# Strain along [010] under uniaxial stress and the volume per atom of TaWCN (Cm)

At which strain along [010] under uniaxial stress does the volume per atom of TaWCN (Cm) reach 11.112 Å³, within 0.010 Å³? Calculations with SevenNet-0 in SevenNet answer this. We can compute results at 0, +1.5, +3 and +4.5 %, and at no other setting.

First, a run at 0 %. It gives 10.983 Å³. The current result is too low. Because stretching a crystal usually gives it more volume, the search turned to +1.5 %, which gave 11.052 Å³.

A straight line through the last two runs reaches the target at about +2.8 %. The nearest available setting is +3 %. It gives 11.118 Å³. The result lies within the tolerance. No further runs are needed.